**Finding the biaxial strain in the (0001) plane that gives Se (P3_121) a chosen band gap**

In this search, the setting that changes is the biaxial strain in the (0001) plane, and the goal is a band gap of 0.374 eV for Se (P3_121), within 0.020 eV. All runs use PBE in FLEUR. The atomic positions and cell shapes come from an earlier relaxation with PBE+D3(BJ), a different method from the one used for the values themselves. The calculations can only be carried out at a fixed set of settings, namely -2.4, -1.2, 0, +1.2 and +2.4 %.

Starting at 0 %, the calculation returns 0.432 eV. Since the result lies above the target and one run says nothing about the trend, a second run follows at −1.2 %. The result is 0.334 eV. The search ends without a match. Between −1.2 % and 0 %, which sit next to each other among the available settings, the result passes through 0.374 eV, but neither run lands close enough. Of the two, −1.2 % comes nearest, at 0.334 eV. Interpolating in a straight line suggests the target would be reached at about −0.7 %.